## Setting the gap between filled and empty levels of MgAl2O4 (Cmcm) by share of O replaced by S

The target is a gap between filled and empty levels of 5.432 eV for MgAl2O4 (Cmcm), within 0.030 eV. I varied the share of O replaced by S and calculated each setting with r2SCAN in the unnamed plane-wave code. The settings available to me are 0, 2.5, 4.17 and 6.25 %, and nothing in between.

Starting at 0 %, I got 6.165 eV.

My first run sat at the very end of the available settings. Its value came out too high. So the search can only move in one direction. I ran 4.17 % next. The result is 5.368 eV.

The target is bracketed by 0 % and 4.17 %. A run at 2.5 %, between the two, gives 5.453 eV.

That is close enough to the target of 5.432 eV, and I stopped there.